Looking through crystals of space group Pnma for a set value of entropy at 298 K

Using r2SCAN in VASP, we go through 12 crystals of space group Pnma one at a time, looking for an entropy at 298 K of 32 J/(K·mol of atoms) within 1 J/(K·mol of atoms).

The table lists the volume per atom of each candidate, as known from earlier calculations.

| candidate | volume per atom (Å³) |
|---|---|
| TlAgTe | 28.49 |
| BaH2 | 18.43 |
| ZrNiSi | 14.85 |
| ZrPtSi | 16.36 |
| NbPtSi | 15.19 |
| Mg2Ge | 19.83 |
| SrH2 | 14.85 |
| HfPtSi | 15.96 |
| CaH2 | 11.84 |
| MoP | 14.54 |
| HfWSi | 16.42 |
| HfRuSi | 15.71 |

Earlier results give a guide for crystals of space group Pnma: when the volume per atom is larger, the entropy at 298 K is mostly higher as well.

1. Starting with NbPtSi, we get 30 J/(K·mol of atoms).
2. The value is too low. Going to a larger volume per atom, the next candidate is HfPtSi at 15.96 Å³, giving 32 J/(K·mol of atoms).

That matches 32 J/(K·mol of atoms) within the tolerance, so this crystal is our answer.